**Selection from crystals that contain sulfur by minimum direct gap**

Calculations with SCAN in VASP were made, one candidate at a time, to find which of 11 crystals that contain sulfur had a minimum direct gap of 0.429 eV within 0.050 eV. Before these calculations, the structures had been relaxed with r2SCAN+rVV10.

Known values of the mean atomic mass for the candidates were as follows:

| candidate | structure | mean atomic mass (u) |
|---|---|---|
| Mn2P2Se3S3 | R3 | 50.49 |
| PtS2 | P6_3mc | 86.40 |
| HfPtS4 | P-3m1 | 83.64 |
| Pb4Sb2Te2S5 | R-3m | 114.45 |
| GeSnSeS | P2_1/m | 75.59 |
| WMo3Te5S3 | Cm | 100.49 |
| HfSnS4 | P2/m | 70.91 |
| WMoS4 | P-6m2 | 68.01 |
| Pb4Bi2Te2S5 | R-3m | 127.87 |
| ZrS2 | P6_3mc | 51.78 |
| Pb4As2Te2S5 | R-3m | 107.24 |

The choice was guided by earlier results for crystals that contain sulfur, in which a higher mean atomic mass mostly went with a smaller minimum direct gap.

1. GeSnSeS came first and gave a minimum direct gap of 1.135 eV.
2. This was too high, so a crystal with a higher mean atomic mass came next: Pb4As2Te2S5, whose mean atomic mass was 107.24 u. It gave 0.396 eV.

This was the crystal that was sought, and the search stopped after two runs.